# Selecting one of the crystals of four elements by its mean nearest-neighbour distance

Which of 10 crystals of four elements has a mean nearest-neighbour distance of 1.9986 Å, within 0.0300 Å? We calculate the mean nearest-neighbour distance with LDA in VASP, one candidate at a time.

The table below gives the mean atomic mass of all candidates. These values are known beforehand.

```
candidate    structure  mean atomic mass (u)
Hf2TiCN2         P-3m1                 74.15
Hf2TeSeS2         P3m1                104.61
Na2Ag2TeSe        P4mm                 78.05
GaBSbAs            R3m                 69.30
HfTiV2O8          Imm2                 38.02
YInAg2Te4          I-4                116.23
TiVCN           P4/mmm                 31.21
Zn3Hg2Te4Se       Imm2                118.67
Si2GeSnC2         P3m1                 45.26
ZrHfAl4C5          R3m                 39.79
```

In crystals of four elements, mean atomic mass and mean nearest-neighbour distance mostly rise together: a higher mean atomic mass goes with a larger mean nearest-neighbour distance. Earlier results show this, and we use it here. First candidate: Hf2TiCN2. Result: 2.1961 Å. This is too high. So the next crystal should have a lower mean atomic mass. We take Si2GeSnC2, with mean atomic mass 45.26 u. It gives 1.9813 Å. Si2GeSnC2 gives 1.9813 Å. This is within the tolerance, so the search ends here after two runs.